To find a crystal with a transverse speed of sound of 3.3 km/s, within 0.1 km/s, candidates from a set of 10 crystals that contain tungsten are calculated one by one. The calculations use PET-OMat-S in UPET.

Each candidate's mean atomic mass was available from the start and is listed below.

| candidate | structure | mean atomic mass (u) |
|---|---|---|
| Co2W | cubic Laves | 100.6 |
| CrW2MoC4 | Cm | 70.5 |
| MgMnW2O8 | P2 | 47.9 |
| Ta2WCN2 | P-6m2 | 97.6 |
| Au7W | Fm-3m | 195.3 |
| Hf2VMn4W | R-3m | 101.4 |
| Li2HfWO6 | R3 | 47.2 |
| TiTaW2 | Cmm2 | 149.1 |
| VWN2 | P-3m1 | 65.7 |
| WMoSi2Ge2 | Amm2 | 80.2 |

Among crystals that contain tungsten, earlier results suggest that the transverse speed of sound mostly falls as the mean atomic mass rises. The search uses this to choose the next candidate. First, Au7W is calculated. Its transverse speed of sound is 1.0 km/s. The last result is too low, so a crystal with a lower mean atomic mass is next: Co2W, whose mean atomic mass is 100.6 u. It gives 2.9 km/s. A linear estimate from the last two results places the target near a mean atomic mass of 80.7 u. The closest remaining candidate is WMoSi2Ge2, at 80.2 u. It gives 3.9 km/s. By a linear estimate from the last two results, the target corresponds to a mean atomic mass near 92.4 u. The closest remaining candidate is Ta2WCN2 (97.6 u), which yields 3.6 km/s. The closest result in this search was 3.6 km/s, for Ta2WCN2. According to the results and the rule used to choose candidates, the wanted crystal would need a mean atomic mass between 97.6 u and 100.6 u. Among the candidates not yet tried, none lies in that range, so the search closes without a match.